We want to find, among 11 sheets that contain tellurium, one with an interlayer binding energy of 0.373 J/m² give or take 0.010 J/m². Each candidate is calculated in turn using VASP 6.6.1 with PBE+D3(BJ). For reference, the candidates and their layer spacings from earlier calculations are:

```
candidate                     form  layer spacing (Å)
Bi2Te3     turned 180°, Te over Te              11.36
BiSbTeSe2     parallel, Se over Te               9.64
MoTeSe     turned 180°, Se over Mo               6.61
PtTeSe        parallel, Te over Se               6.33
MnBi2Te4      parallel, Te over Te              14.59
TiTeSe        parallel, Se over Se               6.27
ScSbTe2Se  turned 180°, Se over Sc               9.95
Bi2TeSe2   turned 180°, Se over Se              10.85
Sb2TeSe2      parallel, Se over Te              10.59
Ce2TeI2         parallel, I over I              11.72
BiAsTeSe2  turned 180°, Te over Se              10.49
```

For sheets that contain tellurium, earlier calculations suggest that as layer spacing rises, interlayer binding energy tends to fall. The choice of the next candidate follows this trend.

1. For Bi2Te3, the first candidate, we get 0.225 J/m².
2. Below target. Going to a smaller layer spacing, we calculate BiSbTeSe2 (9.64 Å) and get 0.417 J/m².
3. Drawing a straight line through the two latest results, we expect the target near a layer spacing of 10.03 Å. The closest remaining candidate is ScSbTe2Se (9.95 Å), which gives 0.370 J/m².

That matches 0.373 J/m² within the tolerance, so this crystal is the one, found after three runs.